For ZrHfO4 (I4_1/a), I searched for the biaxial strain in the (001) plane that gives a density of 7.56 g/cm³ within 0.03 g/cm³, using calculations with PBE in CP2K. Runs were possible only at 0, +1.5, +3 and +4.5 %, so I had to choose from these values.

The first calculation was at 0 %, and the result was 8.10 g/cm³.
Because stretching a crystal usually lowers its density, and my value was too high, I tried +1.5 % next and obtained 7.91 g/cm³.
From a linear estimate based on the last two runs, the target should be at about +4.3 %. I ran the closest available setting, +4.5 %, and got 7.57 g/cm³.
Because this result is within the tolerance of the target, I did not need any further runs.